At which pressure does the change in volume per atom of NbB2 (P6/mmm) come to -0.637 %, within 0.100 %? We answer this with LAK runs in VASP. The only settings we can calculate are 2, 4, 6 and 8 GPa.

First run at 8 GPa: -2.620 %. The first run sits at an end of the available settings and comes out too low. That leaves settings on one side only. Next is 6 GPa, which gives -1.996 %. From the last two runs a straight line gives roughly 1.6 GPa. We take 2 GPa as the nearest setting. Result: -0.697 %. This meets the target of -0.637 %, so no further runs are needed.